# Finding the biaxial strain in its plane that gives WMoO6 (single layer) a chosen effective hole mass

Which biaxial strain in its plane gives WMoO6 (single layer) an effective hole mass of 1.222 mₑ, within 0.004 mₑ? Calculations with PBEsol, carried out in GPAW, settle this. Calculations are available only at 0, +0.8, +1.6 and +2.4 %.

A first run at 0 % gives 1.183 mₑ. The opening run, at an outermost setting, returned a value below the target. All remaining candidates lie on one side of it. The search continues with +0.8 %, which gives 1.199 mₑ. Fitting a straight line through the last two runs suggests about +1.95 %. At +1.6 %, the nearest available setting, the value is 1.222 mₑ. This meets the target of 1.222 mₑ within the tolerance. Three runs were needed in total.